Using PW91 in FLEUR MaX-R8.1, we look for the biaxial strain in the (0001) plane at which Se (P3_121) has a minimum direct gap of 0.51 eV, give or take 0.01 eV. We took structures that had already been relaxed with PBE+D3(BJ). Calculations are only available at the following settings: -2.4, -1.6, -0.8 and 0 %.

We start at −0.8 %, which gives 0.43 eV. This is below the target, and one point is not enough to show which way to move. A second run at −1.6 % gives 0.33 eV. Drawing a straight line through the last two results puts the target at about −0.16 %. We run at 0 %, the closest setting available, and get 0.51 eV. With that, the result is within the tolerance and the search is done.